Exercise: at which biaxial strain in its plane does the film height of InS (single layer) reach 4.91 Å, within 0.01 Å? We answer this with PET-OMat-S calculations in UPET 0.3.1. Consider only 0, +1.5, +3 and +6 %, since runs at any other setting are not possible here.

The run at 0 % returns 5.17 Å. The first value is too high, and it was obtained at an end of the range. Only one direction is left. Setting +3 % gives 5.05 Å. Drawing a straight line through the last two results puts the target near +6.5 %. The closest setting available is +6 %. It gives 4.91 Å. Since this agrees with the target 4.91 Å within the tolerance, the search stops here.